The density of Si3Ge5 (Cm) is to be brought to 4.149 g/cm³, within 0.008 g/cm³, by choosing the biaxial strain in the (001) plane. PBEsol calculations in GPAW are used. Calculations are available only at 0, +1, +2 and +3 %.

The first run is made at +3 %. The result is 4.099 g/cm³.

So far the value was too low. The search moved to +1 % because stretching a crystal usually lowers its density. This run gave 4.206 g/cm³.

A linear estimate from the last two runs puts the target near +2.1 %. The closest setting is +2 %, which gives 4.151 g/cm³.

The value is within the tolerance of the target, so the search stopped.